# A search for a target uniaxial stress of Ag2Pt3Ru5 (Cmmm) by adjusting the strain along [100] under uniaxial stress

Calculations with PBE in the unnamed plane-wave code are used to find the strain along [100] under uniaxial stress at which Ag2Pt3Ru5 (Cmmm) has a uniaxial stress of 3.543 GPa, to within 0.600 GPa. At settings other than -3, -1.5, +1.5 and +3 %, no runs could be done.

The first run, at −3 %, gives −6.486 GPa. Up to this point the value was too low. It is known that more stretching needs more tensile stress, so the search moved to −1.5 % and obtained −3.271 GPa.

A linear estimate based on the last two runs points to about +1.7 %. We therefore run at +1.5 %, the closest available setting, and obtain 3.234 GPa. This is within the tolerance, so the search ended after three runs.

The complete set of runs, in the order in which they were made, is shown in the table below.

```
strain (%)  uniaxial stress (GPa)
−3                         −6.486
−1.5                       −3.271
1.5                         3.234
```